Determination of the pressure that sets the lattice parameter a of In2Ag2Au (Aea2)

Question: at which pressure does the lattice parameter a of In2Ag2Au (Aea2) reach 7.4081 Å, within 0.0070 Å? Calculations with PBEsol in VASP are used to answer it. The settings at which a run can be performed are 0, 2, 4 and 8 GPa, and no intermediate values are available.

The search starts at 0 GPa, which gives 7.4487 Å. So far the result is too high. It is known that pressure usually shortens the lattice parameters. The next setting is therefore 2 GPa, and it yields 7.4085 Å. That lies within the tolerance, so no further run is needed. Total: two runs.